The question for Cu3BiS3 (R-3) is at which biaxial strain in the (0001) plane its mean nearest-neighbour distance reaches 2.380 Å, within 0.001 Å. We answer it with PBEsol calculations in GPAW. The settings available for runs are -1.6, -0.8, 0, +0.8 and +1.6 %, and only those.

We start at 0 % and get 2.392 Å.
So far the result is too high. We know that stretching a crystal usually moves its atoms apart, so that points to −1.6 % as the next setting. It gives 2.380 Å.
Close enough to the target of 2.380 Å, so we are done after two runs.